Which of 10 crystals of two elements reaches an elastic constant C44 of 69 GPa, to within 3 GPa? Candidates are calculated in turn with SevenNet-l3i5 in SevenNet.

The table below lists the volume per atom of every candidate, taken from earlier calculations.

```json
[
  {"candidate": "TiC", "structure": "zinc blende", "volume per atom (Å³)": 13.24},
  {"candidate": "V3Si", "structure": "Pm-3n", "volume per atom (Å³)": 13.04},
  {"candidate": "Co7Cu", "structure": "P4/mmm", "volume per atom (Å³)": 11.01},
  {"candidate": "GaNi3", "structure": "Cu3Au type", "volume per atom (Å³)": 11.43},
  {"candidate": "Cu7Au", "structure": "P-6m2", "volume per atom (Å³)": 12.71},
  {"candidate": "SiO2", "structure": "P3_221", "volume per atom (Å³)": 13.41},
  {"candidate": "CuO", "structure": "P4_2/mmc", "volume per atom (Å³)": 11.13},
  {"candidate": "Co6Cu", "structure": "R-3m", "volume per atom (Å³)": 11.06},
  {"candidate": "V2C", "structure": "CdI2 type", "volume per atom (Å³)": 10.96},
  {"candidate": "AgMo", "structure": "WC type", "volume per atom (Å³)": 16.63}
]
```

Among crystals of two elements, a larger volume per atom mostly goes with a lower elastic constant C44, according to earlier results. The search uses this trend to pick the next candidate.

First, TiC is calculated, giving an elastic constant C44 of 53 GPa. With the result below the target, the search moves to a smaller volume per atom and takes Cu7Au (12.71 Å³), which gives 33 GPa. The step to Cu7Au led away from the target, against the rule of thumb, so the volume per atom cannot be the whole story. The search carries on. Since the result falls short of the target, the next choice is V2C, whose volume per atom of 10.96 Å³ is smaller. It yields 67 GPa. This is the crystal that matches 69 GPa, found after three runs.